We look among 12 crystals that contain cadmium for one whose formation energy equals -0.5337 eV/atom to within 0.0400 eV/atom. Each candidate in turn receives a PBE+D3(BJ) calculation in the unnamed plane-wave code.

We know the mean atomic mass of all candidates in advance, as the table below shows.

```json
[
  {"candidate": "In2CdSnO4 (P-3m1)", "mean atomic mass (u)": 65.59},
  {"candidate": "CdCl2 (P-4m2)", "mean atomic mass (u)": 61.10},
  {"candidate": "In2CdGeO4 (P-3m1)", "mean atomic mass (u)": 59.83},
  {"candidate": "CaCdCu2Sn4O8 (I4mm)", "mean atomic mass (u)": 55.15},
  {"candidate": "CdSe (wurtzite)", "mean atomic mass (u)": 95.69},
  {"candidate": "Zn3CdSe4 (I-42m)", "mean atomic mass (u)": 78.05},
  {"candidate": "Cd2BrCl3 (P3m1)", "mean atomic mass (u)": 68.51},
  {"candidate": "Cd3Sn5O8 (P4mm)", "mean atomic mass (u)": 66.17},
  {"candidate": "CdBiBrO2 (P2_1/m)", "mean atomic mass (u)": 86.66},
  {"candidate": "CdPbTeSe (R3m)", "mean atomic mass (u)": 131.55},
  {"candidate": "Ga2CdSb2 (Cmmm)", "mean atomic mass (u)": 99.08},
  {"candidate": "CaCdCl4 (P2/m)", "mean atomic mass (u)": 49.05}
]
```

Within crystals that contain cadmium, a crystal with a higher mean atomic mass mostly also has a higher formation energy, according to earlier results. The choice of the next candidate rests on this.

The first candidate is CdCl2, and its formation energy comes out as -1.1272 eV/atom. We are below the target and move to CdBiBrO2, whose mean atomic mass of 86.66 u is higher. This gives -1.2156 eV/atom. Contrary to the rule of thumb, CdBiBrO2 takes us further from the target. The mean atomic mass alone does not decide the outcome, and the search goes on. Since the result falls short of the target, the next candidate has a higher mean atomic mass. We take CdPbTeSe (131.55 u) and find -0.1804 eV/atom. Too high a value calls for a lower mean atomic mass. With 99.08 u, Ga2CdSb2 fits, and its calculation yields 0.1338 eV/atom. Here Ga2CdSb2 departs from the expected trend and moves away from the target, so more than the mean atomic mass matters. The search continues. Since the result exceeds the target, the next candidate has a lower mean atomic mass. We take CdSe (95.69 u) and find -0.5533 eV/atom. The search ends with CdSe, whose value of -0.5533 eV/atom matches the target.